### Searching crystals that contain gallium for a crystal with a wanted bulk modulus

This search covers 13 crystals that contain gallium and targets a bulk modulus of 86.5 GPa within 3.0 GPa. The bulk modulus is calculated for each candidate in turn, with PET-OMAD-S in UPET 0.3.1.

The table below lists the mean nearest-neighbour distance for every candidate, taken from earlier calculations.

| candidate | mean nearest-neighbour distance (Å) |
|---|---|
| Al5GaIn2As6N2 (Cm) | 2.2060 |
| Ga4Sb3P (Amm2) | 2.5062 |
| GaBSbP (P3m1) | 2.1400 |
| GaIn5As2P4 (P1) | 2.4846 |
| GaInAg2Te4 (Fmm2) | 2.6972 |
| Ga6SbAs4P (R3) | 2.4290 |
| Ga2In2AsN3 (Pm) | 2.0549 |
| GaAlSb2 (C2/m) | 2.7968 |
| GaBPN (P3m1) | 1.7719 |
| Ga4SbAs3 (I-42m) | 2.4778 |
| GaIn3Bi2As2 (R3m) | 2.6769 |
| Y6GaPbBC (P4mm) | 2.6246 |
| Al4GaInAs4P2 (Pmm2) | 2.4118 |

In earlier results for crystals that contain gallium, candidates with a larger mean nearest-neighbour distance were mostly those with a lower bulk modulus. This informs which one we try next.

The first candidate is GaInAg2Te4, with a bulk modulus of 45.4 GPa. Since the value falls short, we try Al4GaInAs4P2, whose mean nearest-neighbour distance is smaller at 2.4118 Å. It gives 68.6 GPa. Fitting a straight line to the last two results gives a mean nearest-neighbour distance near 2.1916 Å. Running Al5GaIn2As6N2, at 2.2060 Å, yields 76.9 GPa. By a linear estimate the target lies at a mean nearest-neighbour distance of about 1.9680 Å. Ga2In2AsN3 (2.0549 Å) is the nearest candidate left and gives 112.9 GPa. A linear estimate from the last two points suggests a mean nearest-neighbour distance near 2.1657 Å. Of those left, GaBSbP, at 2.1400 Å, comes closest and yields 87.1 GPa. This crystal is the one we were looking for, and the search ends here after five runs.